Problem: at which biaxial strain in the (001) plane does the density of SiGe7 (P-4m2) reach 4.90 g/cm³, within 0.01 g/cm³? We answer this with calculations using MACE-MPA-0 in MACE. The allowed settings are -2.4, -1.6, -0.8 and 0 %, and no others.

Start with a run at 0 %. This gives 4.86 g/cm³. The value so far is too low. We know that stretching a crystal usually lowers its density. This tells us which side to search. The next setting is -1.6 %, and it gives 4.94 g/cm³. From the last two points, a straight line predicts the target at roughly -0.80 %. We choose -0.8 %, which is closest. The result is 4.90 g/cm³. We are done. The setting -0.8 % gives 4.90 g/cm³, which meets the target of 4.90 g/cm³. In total we needed three runs.